Which of 11 crystals that contain sulfur has an effective electron mass of 0.65 mₑ, within 0.10 mₑ? The effective electron mass is calculated for one candidate at a time with rVV10 in the unnamed code. The following table gives the band gap of the candidates, as obtained in earlier calculations.

| candidate | band gap (eV) |
|---|---|
| SnS2 (CdI2 type) | 0.991 |
| Hf3Se2S4 (P-3m1) | 0.637 |
| Si2Te3S (Cm) | 0.295 |
| ThS3 (P2_1/m) | 1.768 |
| H16C11S2 (P-1) | 1.575 |
| Ge2SeS (P1) | 1.088 |
| Cu2SO4 (Fddd) | 1.209 |
| Pt3SnS8 (P-3m1) | 0.533 |
| AlGa2In3Se3S3 (Cm) | 0.370 |
| Pb2SeS (Amm2) | 0.684 |
| H2C5S2N2 (P2_1/c) | 1.501 |

The choice of candidates is guided by earlier results for crystals that contain sulfur: there, a larger band gap mostly comes with a larger effective electron mass.

For the first candidate, Si2Te3S, the calculation gives 0.46 mₑ. The result is below the target. The search therefore moves to a crystal with a larger band gap, AlGa2In3Se3S3 (0.370 eV), which gives 0.11 mₑ. Contrary to the rule of thumb, AlGa2In3Se3S3 lies further from the target than the previous candidate. This shows that the band gap is not the only factor, and the search goes on. Because the value is too low, the search turns to Hf3Se2S4, which has a larger band gap (0.637 eV). The calculation gives 0.62 mₑ. That meets the target of 0.65 mₑ within the tolerance, and the search stops after three runs.